The aim is to find the biaxial strain in the (001) plane that brings the volume per atom of AlP (zinc blende) to 20.038 Å³, within 0.020 Å³. We answer this with LDA in GPAW 26.7.0. The available settings are limited to -1, -0.5, 0, +0.5 and +1 %.

A first run at 0 % gives a value of 20.091 Å³. We know that stretching a crystal usually gives it more volume. As the present value is too high, the search continues with -1 % and obtains 19.894 Å³.

The last two runs define a straight line that meets the target at about -0.27 %. We therefore calculate at -0.5 %, the nearest option, which gives 19.994 Å³. None of the available settings gives a result within the tolerance. The results for the neighbours -0.5 % and 0 % enclose the target of 20.038 Å³, and -0.5 % lies nearest with 19.994 Å³. Interpolating linearly between them gives roughly -0.27 % for the target.

The following table collects every run from this section, in the order of execution.

| strain (%) | volume per atom (Å³) |
|---|---|
| 0 | 20.091 |
| -1 | 19.894 |
| -0.5 | 19.994 |